For WMoSe2S2 (single layer), find the strain along a shortest lattice vector under uniaxial stress that gives a minimum direct gap of 1.704 eV, to within 0.008 eV. You compute each setting with GFN1-xTB in tblite 0.8.0. Only the settings 0, +0.8, +1.6 and +3.2 % are available for runs.

Run one uses +1.6 % and returns 1.614 eV. Too low, and with only one point you cannot tell the direction. The next run, at +3.2 %, gives 1.528 eV. A straight line through the last two runs reaches the target at about -0.07 %. The nearest available setting is 0 %, which gives 1.698 eV. The value is within the tolerance, and the search ends after three runs.